Among 13 crystals of four elements, we looked for one with a band gap of 2.304 eV, within 0.100 eV. The band gap was calculated with TPSS in VASP 6.6.1, candidate by candidate. The geometries came from an earlier relaxation with LDA.

The mean atomic mass did not need calculating. It was known for all candidates, as follows.

```json
[
  {"candidate": "Ba2TaRuO6", "structure": "Fm-3m", "mean atomic mass (u)": 65},
  {"candidate": "WSiGeO6", "structure": "P2", "mean atomic mass (u)": 42},
  {"candidate": "In2SiGeO7", "structure": "Cm", "mean atomic mass (u)": 40},
  {"candidate": "SrHfFe2O6", "structure": "P4/mmm", "mean atomic mass (u)": 47},
  {"candidate": "Hf4CdSnC2", "structure": "P-6m2", "mean atomic mass (u)": 121},
  {"candidate": "TiFeNiRe", "structure": "P4mm", "mean atomic mass (u)": 87},
  {"candidate": "Sr2ZnWO6", "structure": "P2_1/c", "mean atomic mass (u)": 52},
  {"candidate": "Sr2NbAlO6", "structure": "P4/mmm", "mean atomic mass (u)": 39},
  {"candidate": "Li2HfMoO6", "structure": "R-3", "mean atomic mass (u)": 38},
  {"candidate": "ScZnAlO4", "structure": "R3m", "mean atomic mass (u)": 29},
  {"candidate": "PdPtSe2S2", "structure": "P2_1/c", "mean atomic mass (u)": 87},
  {"candidate": "Sr2TiSnO6", "structure": "P4mm", "mean atomic mass (u)": 44},
  {"candidate": "BaSr2Ti3O9", "structure": "P-3m1", "mean atomic mass (u)": 40}
]
```

Earlier results for crystals of four elements showed a pattern. Those with a higher mean atomic mass mostly had a smaller band gap. This guided the choice.

We started with Hf4CdSnC2. It gave 0.000 eV. That was too low. So a crystal with a lower mean atomic mass came next: TiFeNiRe, with 87 u. It gave 0.000 eV. Below the target. A crystal with a lower mean atomic mass was needed. We took WSiGeO6 (42 u), which gave 0.796 eV. The result was below the target. We chose Li2HfMoO6, whose mean atomic mass was lower at 38 u. It gave 2.278 eV. Li2HfMoO6 met the target with 2.278 eV. We stopped after four runs.